The question for this part of the work was which of 9 crystals of three elements reaches a minimum optical phonon frequency of 31.97 cm⁻¹, within 6.00 cm⁻¹. We answered it with PET-MAD-S 1.6 calculations in UPET 0.3.1, one candidate after another.

The bulk modulus of each candidate is known from earlier calculations and is listed in the table below.

```
candidate,bulk modulus (GPa)
NaTlF4 (R-3m),64.52
Mg4HfN4 (P-43m),132.01
V2SiC (R-3m),177.24
Zr2TiN (P6_3/mmc),120.04
CuAu3Bi4 (P2/m),78.23
ScInN2 (Pmmn),192.34
ScAl8Cu4 (I4/mmm),102.71
In2SbP (Pmn2_1),52.04
Li4AgI5 (I4/mmm),25.11
```

For crystals of three elements, previous results indicate that the minimum optical phonon frequency tends to be higher where the bulk modulus is higher, and the choice of the next candidate followed this trend.

1. The first candidate was In2SbP, whose minimum optical phonon frequency came out as 42.55 cm⁻¹.
2. Since the value lay above the target, the next candidate was Li4AgI5, which has a lower bulk modulus of 25.11 GPa, and its calculation returned 30.19 cm⁻¹.

The search therefore stopped with this crystal as the one being looked for.